The search covers 11 crystals of space group Fm-3m, with a target effective hole mass of 2.138 mₑ and a tolerance of 0.030 mₑ. The effective hole mass of one candidate at a time is calculated with PBEsol in VASP.

The band gap of each candidate is known from earlier calculations and is listed below.

```
candidate,band gap (eV)
Rb2KInF6,5.368
Rb2CuSbCl6,0.552
Cs2AgBiBr6,1.097
Ti2GeSnO6,1.240
Cs2AgAsCl6,1.037
LaTaPb2O6,1.559
K2LiSbI6,1.627
K2LuAuI6,0.703
Cs2CdPbI6,1.007
LaScAl2O6,1.783
Sr2HfTiO6,2.490
```

Among crystals of space group Fm-3m, those with a larger band gap have mostly had a larger effective hole mass in earlier results, and the search uses this as a guide.

The first candidate is LaTaPb2O6, with a calculated effective hole mass of 0.520 mₑ.

This is below the target, so the next candidate has a larger band gap: Rb2KInF6, with a band gap of 5.368 eV. It gives 2.131 mₑ.

The result agrees with the target of 2.138 mₑ within the tolerance. The search ends with this crystal.